We search for the share of Ge replaced by Sn that brings the Young's modulus of SiGe (Pmma) to 75.34 GPa, within 0.90 GPa, using GFN1-xTB calculations in tblite 0.8.0. Results can be obtained for 0, 25, 50, 75 and 100 %, but not for intermediate or other settings.

Starting at 100 %, the result is 61.29 GPa.

With the value of the first run too low at the extreme setting, the search can proceed in one direction only. It continues with 75 %, giving 72.47 GPa.

The last step went the right way but not far enough, so 50 % is next. It gives 77.00 GPa.

Settings 50 % and 75 % are neighbours, and their results lie on either side of the target, 75.34 GPa. Neither is within tolerance, so no setting qualifies. The closest result is 77.00 GPa, for 50 %, and a straight line between the two reaches the target at about 59 %.